**Search over strain along [1-100] under uniaxial stress for a chosen band gap of AlIn5AsP5 (P3m1)**

The band gap of AlIn5AsP5 (P3m1) depends on the strain along [1-100] under uniaxial stress. The aim is a value of 1.06 eV, within 0.01 eV. The runs use HSE03 in the unnamed plane-wave code. The structures used here come from an earlier relaxation with PBEsol. Calculations are available only at 0, +0.8, +1.6 and +2.4 %.

The search starts at 0 %. The result is 1.15 eV.

A value that is too high came from the first run. That run used a setting at the end of the range. The remaining candidates all lie on one side. +0.8 % comes next. The result is 1.11 eV.

A straight line through the last two runs reaches the target at about +1.80 %. The nearest available setting is +1.6 %. It gives 1.06 eV.

This is within the tolerance. The search ends here.